**Determination of the share of As replaced by Sb that gives InAs (zinc blende) a specified lattice parameter a**

To establish the share of As replaced by Sb that gives InAs (zinc blende) a lattice parameter a of 6.555 Å, within 0.020 Å, a series of PET-MAD-S 1.6 calculations is run in UPET. Calculations are available only at 0, 25, 50, 75 and 100 %.

The first run, at 0 %, gives 6.103 Å. A value that is too low at the very edge of the range leaves only one direction open. Accordingly, 50 % is tried next, with a result of 6.321 Å.

The target has not yet been reached, although the last step went the right way. The next calculation is carried out beyond the previous setting, at 75 %, giving 6.430 Å. The result approached the target without reaching it, so the search continues in the same direction. At 100 % the value is 6.541 Å. The value is thus close enough to the target of 6.555 Å, and the search concludes.